Selecting from crystals with the rock-salt structure by maximum atomic spin moment

The candidates are 8 crystals with the rock-salt structure. The goal is a maximum atomic spin moment of 3.83 μB, within 0.20 μB. Each candidate is calculated separately with PBE in PySCF. The crystal structures were relaxed beforehand with PBEsol. Earlier calculations give the density of states near the Fermi level for every candidate. They are listed below.

```
candidate	DOS within 0.2 eV of the Fermi level (states/eV per atom)
DyAs	3.125
GdAs	0.119
CrN	1.126
GdC	1.023
GdS	0.407
GdN	0.046
GdP	0.115
PrN	3.181
```

For crystals with the rock-salt structure, earlier results show a trend. Where the density of states near the Fermi level is higher, the maximum atomic spin moment is mostly smaller. The choice of candidates follows this trend.

The first candidate is GdAs. Its maximum atomic spin moment comes out as 6.97 μB. The target is lower than this result. The next choice is DyAs, whose density of states near the Fermi level is higher, at 3.125 states/eV per atom. It gives 5.06 μB. The result lies above the target. The search moves to a higher density of states near the Fermi level. The next candidate is PrN, with 3.181 states/eV per atom. It yields 2.27 μB. The interval for the wanted density of states near the Fermi level is now bounded by 3.125 states/eV per atom and 3.181 states/eV per atom. This interval follows from the results so far and the search rule. No untried candidate lies inside it, so the search ends here. In total, three runs were made. The nearest value came from DyAs, at 5.06 μB.